# A crystal with a specified degree of spin polarisation near the Fermi level from among crystals that contain tellurium

We sought which of 9 crystals that contain tellurium has a degree of spin polarisation near the Fermi level of 48.84 %, within 1.00 %, calculating the degree of spin polarisation near the Fermi level one candidate at a time with optB88-vdW in SIESTA. The crystal structures used in these calculations had previously been relaxed at the PBE+D3(BJ) level. For every candidate, the mean atomic mass was available beforehand and is given below.

```
candidate,structure,mean atomic mass (u)
HfVSnTe6,P3m1,123.7
Mn4Te3Se,P4mm,85.2
HfTiVTe6,P3m1,115.9
ZrHfVTe6,P3m1,120.7
Fe4Te3Se,P4mm,85.6
V2TeS3,P3m1,54.3
VPtTe4,P2/m,126.1
HfVPtTe6,P3m1,132.2
FeTe,P4/nmm,91.7
```

For crystals that contain tellurium, earlier results indicate that the degree of spin polarisation near the Fermi level is mostly higher where the mean atomic mass is higher. We use this to guide the choice.

A first calculation for ZrHfVTe6 gives 44.50 %.

As the result is too low, VPtTe4 was taken next because of its higher mean atomic mass, 126.1 u, and it gives 48.43 %.

This crystal is therefore the one that was looked for, and the search ends after two runs.